Finding the biaxial strain in the (0001) plane at which Ge2Sb2Te5 (P-3m1) has a desired volume per atom

To establish the biaxial strain in the (0001) plane at which the volume per atom of Ge2Sb2Te5 (P-3m1) equaled 30.144 Å³ to within 0.090 Å³, a series of rev-vdW-DF2 calculations was run in CP2K 2026.2. Only the settings -3, -1.5, 0, +1.5 and +3 % were available for the calculations.

At +3 %, the initial run resulted in 32.017 Å³.
The result was too high, so the next setting was taken on the side indicated by the relation that stretching a crystal usually gives it more volume. 0 % was then calculated, giving 31.171 Å³.
A straight line through the last two runs reached the target at about −3.6 %. The nearest available setting, −3 %, gave 30.203 Å³.
With this value within the tolerance, the search ended.